**Matching a target minimum direct gap within a set of films that contain aluminium**

The task is to identify which of 14 films that contain aluminium has a minimum direct gap of 1.0 eV, within 0.1 eV. The minimum direct gap is calculated with PBEsol in VASP 6.6.1, one candidate at a time. Earlier calculations provide the mean nearest-neighbour distance for every candidate, as given in the following table.

| candidate | crystal structure | film | mean nearest-neighbour distance (Å) |
|---|---|---|---|
| AlGaIn2O6(11-20) | R-3 | 7.9 Å | 1.9267 |
| Al3Ga2As5(11-20) | R3m | 6.0 Å | 2.4452 |
| LiAlO2(001) | P4_12_12 | 4.7 Å | 1.7355 |
| AlGaInSb3(100) | Imm2 | 8.9 Å | 2.6843 |
| Al2In3P5(11-20) | R3m | 4.0 Å | 2.3921 |
| GaAlN2(11-20) | R3m | 4.7 Å | 1.8357 |
| Y3AlO6(010) | Cm | 6.9 Å | 2.0001 |
| Al3GaO6(100) | – | 12 Å, Ga at the surface | 1.7975 |
| AlGa2In2P5(010) | Cm | 5.9 Å | 2.3746 |
| Sc2AlIn2N5(010) | Imm2 | 4.5 Å | 2.1600 |
| Al3GaSb4(11-20) | R3m | 4.4 Å | 2.6180 |
| YScAlN3(11-20) | P3m1 | 9.5 Å | 2.0447 |
| NaLiAl2O4(010) | C2/m | 7.1 Å | 1.9055 |
| Al3Sb2As(11-20) | P3m1 | 4.2 Å | 2.5171 |

For films that contain aluminium, earlier results indicate that the minimum direct gap is mostly smaller where the mean nearest-neighbour distance is larger. This trend is used to choose the next candidate.

Starting with AlGa2In2P5(010), one obtains a minimum direct gap of 0.8 eV. This is too low, so a crystal with a smaller mean nearest-neighbour distance is taken next. The choice is Sc2AlIn2N5(010), with a mean nearest-neighbour distance of 2.1600 Å, and it gives 1.0 eV. The search among the crystals is therefore complete, with this crystal meeting the target of 1.0 eV.